## Biaxial strain in the (001) plane as a control parameter for the in-plane stress of Si3Ge2 (C2/m)

This section determines the biaxial strain in the (001) plane at which the in-plane stress of Si3Ge2 (C2/m) equals −2.63 GPa to within 0.40 GPa, using PET-OMAD-S calculations in UPET 0.3.1. Runs can be performed at -2.4, -1.2, +1.2 and +2.4 % and at no other settings.

At +1.2 %, the first calculation yields 1.59 GPa.

The current value is too high. It is known that more stretching needs more tensile stress. The search therefore moves to −2.4 %, which yields −3.49 GPa.

With the target between the values obtained at −2.4 % and +1.2 %, the next calculation is made at −1.2 %, yielding −1.68 GPa.

The target, −2.63 GPa, lies between the results for −2.4 % and −1.2 %, which are neighbouring settings, but neither result is within the tolerance. The closest is −2.4 %, with −3.49 GPa. A linear interpolation between the two results reaches the target at about −1.8 %.